To identify the biaxial strain in the (0001) plane giving a mean nearest-neighbour distance of 2.5802 Å (tolerance 0.0006 Å) for Cu3Ru2 (R-3m), we performed CHGNet 0.3.0 calculations in the chgnet package at several settings. Runs are available at -1.5, -1, -0.5 and 0 % and at no other settings.

Starting at 0 %, we obtain 2.5851 Å.

The current value is too high. As stretching a crystal usually moves its atoms apart, the appropriate next setting is −0.5 %, and this yields 2.5814 Å.

The previous step fell short of the target while moving the right way. The next setting, −1 %, gives 2.5782 Å.

The search ends without a setting inside the tolerance. The results for −1 % and −0.5 %, which are neighbours in the list of available settings, bracket the target of 2.5802 Å. The nearer result is that for −0.5 %, namely 2.5814 Å, and a straight line between the two would meet the target at about −0.69 %.